This search covers 11 crystals of space group I-42m. We seek a volume per atom of 12.27 Å³ within 0.60 Å³. Each candidate is calculated in turn with vdW-DF-C09 in SIESTA. We already know the mean atomic mass of all candidates. The table shows it.

| candidate | mean atomic mass (u) |
|---|---|
| KYNb2O6 | 40.98 |
| KScNb2O6 | 36.59 |
| BaNa2SiS4 | 42.45 |
| Ag2HgSnSe4 | 106.37 |
| Cu3AsSe4 | 72.68 |
| KLaNb2O6 | 45.98 |
| KNb2BiO6 | 52.99 |
| Au2HgSnSe4 | 128.64 |
| BaNa2SiTe4 | 90.22 |
| Cu2ZnSnSe4 | 78.38 |
| ZnCu2GeS4 | 49.17 |

Among crystals of space group I-42m, those with a higher mean atomic mass mostly have a larger volume per atom, according to earlier results. The search uses this trend. The first candidate is Au2HgSnSe4. Its volume per atom comes out at 27.81 Å³. This is too high, so a crystal with a lower mean atomic mass is next: Cu3AsSe4, with 72.68 u. It gives 22.13 Å³. Since the value is too high, we try KScNb2O6. Its mean atomic mass of 36.59 u is lower. The result is 12.02 Å³. The result is close enough to 12.27 Å³, so this is the crystal looked for.